Screening crystals that contain rhenium for a set formation energy

The task: find, among 11 crystals that contain rhenium, a crystal whose formation energy comes within 0.0300 eV/atom of −0.3095 eV/atom. The unnamed code computes one candidate after the other with PBE+D3(BJ).

The following table collects the mean nearest-neighbour distance of each candidate, as known from earlier calculations.

<table>
<tr><th>candidate</th><th>mean nearest-neighbour distance (Å)</th></tr>
<tr><td>ReSeS (P3m1)</td><td>2.4502</td></tr>
<tr><td>ReSeS (P6_3mc)</td><td>2.4343</td></tr>
<tr><td>TiReS4 (P-6m2)</td><td>2.4033</td></tr>
<tr><td>Re2TeSe3 (P-3m1)</td><td>2.5540</td></tr>
<tr><td>ReWSe4 (Cm)</td><td>2.5141</td></tr>
<tr><td>Re2W3Se5S5 (Cm)</td><td>2.4276</td></tr>
<tr><td>ReMoSe2S2 (P3m1)</td><td>2.4372</td></tr>
<tr><td>TiReWMoS8 (Pmm2)</td><td>2.3927</td></tr>
<tr><td>ReMoSe4 (P-6m2)</td><td>2.5251</td></tr>
<tr><td>V3ReS8 (Pmm2)</td><td>2.3386</td></tr>
<tr><td>ReMoTe2S2 (P-6m2)</td><td>2.5524</td></tr>
</table>

For crystals that contain rhenium, earlier results link the two properties: where the mean nearest-neighbour distance is larger, the formation energy is mostly higher too. That pattern steers the search. The search starts with Re2TeSe3. Its formation energy is −0.0142 eV/atom. That is too high, so we pick a crystal with a smaller mean nearest-neighbour distance: ReWSe4, with 2.5141 Å. It gives −0.3393 eV/atom. This crystal fits the target, and the search finishes after two runs.